Target density of states near the Fermi level among crystals that contain germanium

Which of 10 crystals that contain germanium has a density of states near the Fermi level of 0.435 states/eV per atom, within 0.020 states/eV per atom? The density of states near the Fermi level is calculated with TM in VASP 6.6.1, one candidate at a time. The geometries come from an earlier relaxation with r2SCAN. The table gives the known mean atomic mass for every candidate.

| candidate | structure | mean atomic mass (u) |
|---|---|---|
| LaCuAuGe2 | I-4m2 | 108.94 |
| Cu2Ge | P-62m | 66.57 |
| In2CdGeBi4 | I-42m | 156.32 |
| Ge2Sn3 | Cm | 100.28 |
| Cu2Ge | P4/nmm | 66.57 |
| TiVGe | P-62m | 57.15 |
| Cu2Ge | antifluorite | 66.57 |
| InCuGe2O6 | R3 | 41.96 |
| ZrTiGe | P-62m | 70.57 |
| Cu2GeSe3 | Imm2 | 72.77 |

The choice is guided by earlier results for crystals that contain germanium: a higher mean atomic mass mostly means a lower density of states near the Fermi level.

1. LaCuAuGe2 comes first and yields 0.269 states/eV per atom.
2. The result is too low. Cu2GeSe3, with the lower mean atomic mass of 72.77 u, follows and gives 0.138 states/eV per atom.
3. Cu2GeSe3 contradicts the rule of thumb, moving away from the target. The mean atomic mass is not all that counts, and the search goes on. To raise the value, the next candidate is InCuGe2O6, with a lower mean atomic mass of 41.96 u. It gives 0.453 states/eV per atom.

This matches 0.435 states/eV per atom within the tolerance, so this crystal is the one looked for.